# A screen of crystals of space group Cm by mean nearest-neighbour distance

Which of 12 crystals of space group Cm has a mean nearest-neighbour distance of 2.45 Å, within 0.02 Å? The mean nearest-neighbour distance is calculated for one candidate at a time. The calculations use PBEsol+D3 in SIESTA 5.4.2. The table lists the mean atomic mass of each candidate. These values are already known.

```
candidate   mean atomic mass (u)
GaInAsP                     72.6
AlGa4As4P                   63.7
Al6SbAs2P3                  43.9
Al2PN                       24.7
CdHg2Te3                   149.4
Sb4TeSe3S2                  91.6
AlIn4AsP4                   68.5
Zn2SeS                      60.4
Ga6SbAs2P3                  65.2
In6SbAs2P3                  87.8
Ga3SbAsP                    72.8
GaAl3As4                    56.3
```

Earlier results cover crystals of space group Cm. In them, the mean nearest-neighbour distance is mostly larger where the mean atomic mass is higher. This helps decide which candidate to try. The first calculation is for CdHg2Te3. It gives a mean nearest-neighbour distance of 2.79 Å. The value is too high. The next crystal, Sb4TeSe3S2, has a lower mean atomic mass: 91.6 u. It gives 2.80 Å. This step went the wrong way. Sb4TeSe3S2 was chosen for its mean atomic mass, but the result moved away. The mean atomic mass alone does not decide. The search continues. As the result exceeds the target, the next candidate should have a lower mean atomic mass. Al6SbAs2P3, at 43.9 u, is chosen and yields 2.41 Å. Draw a straight line through the last two results. It reaches the target near a mean atomic mass of 48.8 u. The closest remaining candidate is GaAl3As4, with 56.3 u. Its result is 2.46 Å. The value lies within the tolerance. The crystal we wanted has been found.